# Picking a crystal by its minimum direct gap from crystals of space group I-4m2

Using r2SCAN in the unnamed code, I calculate the minimum direct gap of 14 crystals of space group I-4m2 one by one until one comes to 4.3 eV, within 0.2 eV.

The table below lists the formation energy of each candidate, taken from earlier calculations.

| candidate | formation energy (eV/atom) |
|---|---|
| LiLaNb2O7 | -3.07 |
| Mg2Zn2CdTe5 | -0.75 |
| LuScTa2O8 | -3.31 |
| Hf2SiSnO8 | -2.97 |
| GaIn2As2P | -0.39 |
| ZrHfO4 | -3.73 |
| RbMg2AsSe | -0.91 |
| Si4SnC5 | -0.07 |
| Mg2Zn2CdSe5 | -1.06 |
| Mg2Zn2CdS5 | -1.22 |
| ZrHfGe2O8 | -2.80 |
| MgZn4O5 | -1.87 |
| Sc2GeTe2S2 | -1.15 |
| Li2MgZrO4 | -2.95 |

Earlier results for crystals of space group I-4m2 show that those with a higher formation energy mostly have a smaller minimum direct gap. I use this to choose the next candidate.

1. For ZrHfO4, the first candidate, I get a minimum direct gap of 4.9 eV.
2. The result is above the target. I therefore choose LuScTa2O8, with a higher formation energy of -3.31 eV/atom, and get 4.5 eV.

With this result I have found the crystal I was looking for.